**The band gap of sheets that contain bismuth: locating a target value**

Which crystal has a band gap of 2.833 eV, within 0.100 eV? There are 9 sheets that contain bismuth to choose from. We calculate the band gap for one at a time, with PBE+D3(BJ) in Quantum ESPRESSO 7.5.

Start with what is known. Earlier calculations give the following mean nearest-neighbour distances for the candidates.

| candidate | form | mean nearest-neighbour distance (Å) |
|---|---|---|
| Bi3Se4 | single layer | 2.90 |
| LiBiCl4 | 3 layers | 2.63 |
| BiSbSe3 | 3 layers | 2.86 |
| BiTeI | 3 layers | 3.12 |
| BiClO | 2 layers | 2.57 |
| BiTeCl | 2 layers | 2.97 |
| BiSb3Te6 | 2 layers | 3.02 |
| Bi2S3 | parallel, S over S | 2.78 |
| Al2Cu2Bi2S3Cl8 | 2 layers | 2.24 |

Among sheets that contain bismuth, a larger mean nearest-neighbour distance mostly goes with a smaller band gap. This is known from earlier results, and it guides our choice.

The search begins with BiTeI, which gives 0.871 eV.

The result lies below the target. So we turn to LiBiCl4, which has a smaller mean nearest-neighbour distance of 2.63 Å. Its value is 2.857 eV.

With 2.857 eV, LiBiCl4 meets the target. The search is over after two runs.